Target: a density of 8.370 g/cm³ for NbMoN2 (P-6m2), with a tolerance of 0.020 g/cm³. The setting to vary is the biaxial strain in the (0001) plane, and the calculations use r2SCAN in VASP 6.6.1. We can only run the calculations at -2, -1, 0, +1 and +2 %.

Run one is at 0 %. It gives 8.590 g/cm³.

The value so far is too high. Since stretching a crystal usually lowers its density, we move to +2 %, which gives 8.360 g/cm³.

This is within the tolerance, so the search ends here.